**Finding the biaxial strain in the (100) plane that gives Cs2Li2SiO4 (P-1) a chosen band gap**

At which biaxial strain in the (100) plane does the band gap of Cs2Li2SiO4 (P-1) reach 4.12 eV, within 0.02 eV? We answer this with PBE calculations in CP2K. We can run the calculation only at -3.6, -2.4, -1.2 and 0 %.

The first run, at 0 %, gives 3.79 eV. An extreme setting starts the search, and its result falls short of the target. This leaves candidates on one side only. Among them, -2.4 % comes next and gives 4.02 eV. From a linear estimate through the last two points, the target lies at about -3.4 %. At -3.6 %, the closest available setting, the calculation gives 4.13 eV. With 4.13 eV at -3.6 %, we reach the target. The search takes three runs in all.